The target is an electron affinity of 4.29 eV, within 0.10 eV. There are 9 films with (001) faces to choose from. Each is calculated in turn with PBEsol in Quantum ESPRESSO 7.5.

We start from known values of the mean nearest-neighbour distance. Earlier calculations give them for all candidates, as listed below.

```
candidate     crystal structure                    film  mean nearest-neighbour distance (Å)
ZnO(001)              rock salt                  10.7 Å                                 2.12
CaF2(001)                  Pnma                  10.4 Å                                 2.25
Cu2S(001)              P4_32_12                  13.0 Å                                 2.23
ZnSiO3(001)                C2/m                   5.5 Å                                 1.77
ZrS2(001)                P2_1/c                   9.3 Å                                 2.45
Ta2ZnO6(001)           P4_2/mnm                  13.7 Å                                 1.92
InAuCl2(001)                  –  9 Å, Au at the surface                                 2.42
ZrTiO4(001)                C2/m                   6.5 Å                                 1.88
Cs2Te(001)                 Pnma                  17.1 Å                                 3.68
```

Among films with (001) faces, a larger mean nearest-neighbour distance mostly goes with a smaller electron affinity. This follows from earlier results and guides the search. We start with ZrTiO4(001), which gives 4.81 eV. Too high. A crystal with a larger mean nearest-neighbour distance is next. Cu2S(001) has 2.23 Å and gives 3.65 eV. A straight line through the last two results puts the target at a mean nearest-neighbour distance of about 2.04 Å. Of the candidates left, ZnO(001) comes nearest, with 2.12 Å. It gives 4.37 eV. This is the crystal we were looking for. No more candidates are needed.